Calculations with r2SCAN0 in VASP serve to establish the strain along [010] under uniaxial stress at which Al3AsPN (Imm2) attains a minimum direct gap of 2.156 eV, within 0.004 eV. The calculations used structures previously relaxed with r2SCAN. The available runs are restricted to the settings -1, -0.5, 0, +0.5 and +1 %.

Starting at 0 %, the calculation returns 2.147 eV.

This is below the target, and a single run does not show in which direction to move. A second run is therefore made at +1 %. It gives 2.170 eV.

A straight line through the last two runs reaches the target at about +0.39 %. The nearest available setting is +0.5 %, which gives 2.158 eV.

With this result the target of 2.156 eV is met within the tolerance, and the search ends.